This search looks for the biaxial strain in the (001) plane at which Cu3Se2 (P-42_1m) has a volume per atom of 17.020 Å³, within 0.020 Å³. Each run uses vdW-DF-C09 in SIESTA. Runs are available only at -3.6, -2.4, -1.2 and 0 %.

Starting at 0 %, the calculation gives 17.430 Å³.

So far the result is too high. Because stretching a crystal usually gives it more volume, the search moved to -2.4 %. That run gave 17.137 Å³.

A linear estimate from the last two runs puts the target near -3.4 %. The closest setting is -3.6 %, which gives 17.016 Å³.

This is within the tolerance of the target, so the search stops.

Each run described above appears in the table below. The order is the order of computation.

| strain (%) | volume per atom (Å³) |
|---|---|
| 0 | 17.430 |
| -2.4 | 17.137 |
| -3.6 | 17.016 |